We look for the biaxial strain in the (010) plane at which the minimum direct gap of Ga5As2P3 (C2) reaches 1.328 eV, within 0.007 eV, using PBEsol in ABINIT 10.8.3. We can run at -3, -2, -1 and 0 % only.

The first run, at 0 %, gives 1.232 eV. Starting from an extreme setting left just one direction open once the first value proved too low. Next in line is -1 %, which yields 1.282 eV. From a straight line through the two latest results, the target should lie near -1.9 %. The closest setting, -2 %, gives 1.327 eV. That is close enough to the target of 1.328 eV, and the search stops here.

The runs described above are listed below in the order they were made.

```
strain (%)  minimum direct gap (eV)
0                             1.232
-1                            1.282
-2                            1.327
```